## Search among barium-doped crystals that contain oxygen for a target substitution energy

Search over 10 barium-doped crystals that contain oxygen for a substitution energy of -2.161 eV, to within 0.300 eV. Calculations: r2SCAN in VASP, one crystal at a time. Earlier calculations already give the change in volume per atom of every candidate. Listed below.

| candidate | crystal structure | defect | change in volume (%) |
|---|---|---|---|
| LaYAl2O6 | R32 | Ba-doped, cell of 40 atoms | 1.718 |
| KBe2BO3F2 | R32 | Ba-doped, cell of 36 atoms | 4.787 |
| CaWO4 | I4_1/a | Ba-doped, cell of 24 atoms | 7.033 |
| SrTiO3 | cubic perovskite | Ba-doped, cell of 40 atoms | 0.828 |
| KNbO3 | Amm2 | Ba-doped, cell of 30 atoms | -0.548 |
| LaCrO3 | R-3c | Ba-doped, cell of 40 atoms | 0.108 |
| CsRbSb2O6 | Fm-3m | Ba-doped, cell of 40 atoms | 1.349 |
| YBiO4 | I4_1/amd | Ba-doped, cell of 24 atoms | 5.971 |
| SrCaTi2O6 | I-42m | Ba-doped, cell of 40 atoms | 1.046 |
| LaNbO4 | C2/c | Ba-doped, cell of 24 atoms | 3.212 |

Earlier results for barium-doped crystals that contain oxygen show that those with a larger change in volume per atom mostly have a higher substitution energy. Used this to choose the next candidate.

The first crystal calculated is Ba-doped LaNbO4, giving 4.870 eV. Too high, so next a crystal with a smaller change in volume per atom: Ba-doped KNbO3 (change in volume per atom -0.548 %), which gives -2.150 eV. This is the crystal sought (target -2.161 eV). Search stopped after two runs.